I am looking for a crystal among 10 films with (0001) faces whose minimum direct gap is 0.55 eV, give or take 0.10 eV. Each candidate is calculated separately with PBE in VASP.

Earlier calculations give the mean nearest-neighbour distance for each candidate, as follows.

\begin{tabular}{lrrr}
\hline
candidate & crystal structure & film & mean nearest-neighbour distance (Å) \\
\hline
Ge3N4(0001) & – & 8 Å, N at the surface & 1.8133 \\
CaMg2Bi2(0001) & P-3m1 & 15.2 Å & 2.9827 \\
GaP(0001) & R-3m & 6.4 Å & 2.2774 \\
Na3Sb(0001) & P6\_3/mmc & 14.3 Å & 3.1200 \\
Sc2O3(0001) & R-3c & 9.4 Å & 2.0391 \\
MgSnO3(0001) & R-3 & 4.8 Å & 1.9518 \\
In2Rh4S9(0001) & – & 8 Å, In at the surface & 2.3538 \\
Te(0001) & P3\_221 & 6.0 Å & 3.0970 \\
Tl6TeO6(0001) & R-3 & 3.7 Å & 2.2089 \\
Y2O3(0001) & R-3c & 5.1 Å & 2.1122 \\
\hline
\end{tabular}

Earlier results for films with (0001) faces show that those with a larger mean nearest-neighbour distance mostly have a smaller minimum direct gap. This relation guides the choice among the candidates.

Starting with Tl6TeO6(0001), I obtain a minimum direct gap of 3.28 eV. That is too high, so the next candidate should have a larger mean nearest-neighbour distance. I chose Na3Sb(0001), whose mean nearest-neighbour distance is 3.1200 Å. It gives 0.51 eV. This is the crystal I was looking for, so the search ends here.